# Screening films that contain iodine by ionisation energy

This search goes through 12 films that contain iodine to find one with an ionisation energy of 6.017 eV, within 0.080 eV. Candidates are calculated one by one with PBE, using GPAW 26.7.0. From earlier calculations, the band gap of every candidate is already known:

\begin{tabular}{lrrr}
\hline
candidate & crystal structure & film & band gap (eV) \\
\hline
LiI(110) & rock salt & 8.5 Å & 3.80 \\
Li2ICl(11-20) & R-3m & 10.0 Å & 3.60 \\
MnCdPI(11-20) & P3m1 & 3.9 Å & 0.44 \\
CsTlI2(10-10) & P-3m1 & 4.5 Å & 2.74 \\
NaAlAsI(110) & Fmmm & 14.7 Å & 0.59 \\
LiBiI4(110) & Imma & 9.4 Å & 1.85 \\
K2IBr(110) & P4/mmm & 8.9 Å & 3.25 \\
Y3C2I(11-20) & P-3m1 & 7.5 Å & 0.50 \\
CsPbI3(010) & Pnma & 7.3 Å & 2.76 \\
KTlI2(110) & P4/mmm & 12.2 Å & 2.61 \\
Cs2IF(11-20) & R-3m & 7.2 Å & 3.24 \\
CuI(10-10) & wurtzite & 14.9 Å & 1.35 \\
\hline
\end{tabular}

The choice is guided by earlier results for films that contain iodine. In these, the crystals with a larger band gap mostly also have a higher ionisation energy. We start with Cs2IF(11-20), which gives 4.922 eV. To raise the result, we choose a larger band gap. The candidate LiI(110) (3.80 eV) gives 6.000 eV. This result is within the tolerance, so this is the crystal being sought.